### The bulk modulus of crystals that contain zirconium: locating a target value

Among 15 crystals that contain zirconium, one is to be found whose bulk modulus equals 135.78 GPa within a tolerance of 7.00 GPa. The candidates are calculated one after another, with SevenNet-l3i5 in SevenNet.

The table below lists the volume per atom of the candidates, taken from earlier calculations.

| candidate | structure | volume per atom (Å³) |
|---|---|---|
| ZrGeO3 | cubic perovskite | 14.222 |
| ZrTiSn2O6 | P4/mmm | 13.542 |
| Ba4ZrTiSn2O12 | I4/mmm | 14.428 |
| La3LuZr4O14 | R-3m | 14.290 |
| Zr2HfSiO8 | Cmmm | 11.734 |
| ZrHfGeSnO8 | Pm | 12.102 |
| Zr5Se4 | I4/m | 22.775 |
| ZrHf3N2 | Amm2 | 15.757 |
| Zr2Hf2CN2 | R3m | 14.097 |
| Zr6P5C | C2/m | 17.629 |
| ZrSiO4 | Cmmm | 10.657 |
| Ba3ZrHf2O9 | P4/mmm | 15.038 |
| ZrTiCo2O6 | R3 | 11.267 |
| ZrN | rock salt | 12.283 |
| RbLaZr2S6 | P4/mmm | 25.167 |

Earlier results for crystals that contain zirconium show that those with a larger volume per atom mostly have a lower bulk modulus. This is used to guide the choice of the next candidate. The first candidate chosen is ZrHfGeSnO8. Its bulk modulus is calculated as 196.16 GPa. Since the result exceeds the target, the next candidate should have a larger volume per atom. Zr6P5C is chosen (17.629 Å³), and 134.63 GPa is obtained. The search is concluded here, as this crystal gives the required value.